At which biaxial strain in the (0001) plane does the in-plane stress of MoSe2 (P6_3/mmc) come to -5.573 GPa? The tolerance is 0.500 GPa. To answer this, I ran PBE+D3(BJ) calculations in GPAW. We were limited to runs at -2.4, -1.2, +1.2 and +2.4 %.

The first calculation is at -1.2 %. The result is -2.774 GPa. So far the result is too high. Since more stretching needs more tensile stress, the next setting should be -2.4 %. The run with -2.4 % gives -5.803 GPa. This is within the tolerance. The search is complete. Between the runs, an interpolation puts exactly -5.573 GPa at about -2.31 %.